The aim is to find the pressure that brings the volume per atom of Zr2Hf2CN3 (P3m1) to 12.10 Å³, within a tolerance of 0.01 Å³. The calculations are carried out with PET-OMat-S in UPET 0.3.1. It should be recorded that runs were possible at 0, 1.5, 3 and 4.5 GPa and at no other settings.

At 3 GPa, the result was 12.03 Å³.

It is known that pressure lowers the volume per atom. As the present value is too low, the search moved to 1.5 GPa, which gave 12.10 Å³. The target is thus met within the tolerance, and the search concludes.